This search identifies, among 12 films that contain gallium, a crystal whose ionisation energy equals 4.90 eV within 0.04 eV, calculating one candidate at a time (PBE, VASP).

From earlier calculations, the candidates have the following band gaps:

```
candidate         crystal structure                     film  band gap (eV)
YSc2GaIn2N6(110)                  –  10 Å, Ga at the surface            0.5
GaCuS2(110)                   I-42d                    5.7 Å            1.1
LiGaS2(110)                   I-42d                    4.0 Å            3.1
Ga3InN4(010)                     Cm                    6.6 Å            1.2
CsGaS2(001)                    C2/c                   13.8 Å            2.6
Ga3As2P(010)                   Imm2                   12.0 Å            1.0
GaBAs2(11-20)                   R3m                    7.5 Å            0.6
Ga6AsP5(100)                     C2                   11.8 Å            1.1
AlGa2As3(11-20)                P3m1                    4.1 Å            1.7
Ga4InSb5(11-20)                 R3m                    4.5 Å            1.0
Sc3GaN4(100)                 I4/mmm                   11.2 Å            0.9
GaInTe2(11-20)                 R-3m                    8.6 Å            0.2
```

Guided by earlier results, in which films that contain gallium with a larger band gap mostly show a higher ionisation energy, the search proceeds accordingly.

The calculation begins with AlGa2As3(11-20) and yields 5.35 eV. Since the value lies above the target, we turn to Ga6AsP5(100), whose band gap is smaller at 1.1 eV. It gives 5.23 eV. This is too high, so a crystal with a smaller band gap follows: GaBAs2(11-20) (0.6 eV), giving 4.99 eV. Joining the last two results by a straight line gives a band gap of about 0.4 eV for the target. YSc2GaIn2N6(110), with 0.5 eV, is nearest and gives 4.57 eV. The search ends without a match. The results so far and the guiding rule place the wanted band gap between 0.5 eV and 0.6 eV, but no untried candidate falls in this interval. The closest result is that of GaBAs2(11-20), at 4.99 eV.